# Search over pressure for a target lattice parameter a of InTlPN (R3m)

At which pressure does the lattice parameter a of InTlPN (R3m) reach 3.8100 Å, within 0.0050 Å? This is determined by calculations with PET-MAD-S 1.6 in UPET. No settings other than 0, 1.5, 3 and 6 GPa can be run.

The first run is made at 1.5 GPa. Result: 3.8308 Å. The value so far is too high. Since pressure usually shortens the lattice parameters, the next setting was taken on the side this indicates: 6 GPa, which gave 3.7638 Å. The last two runs, joined by a straight line, put the target near 2.9 GPa. At 3 GPa, the nearest available setting, 3.8070 Å is obtained. This falls within the tolerance, so no further settings were tried.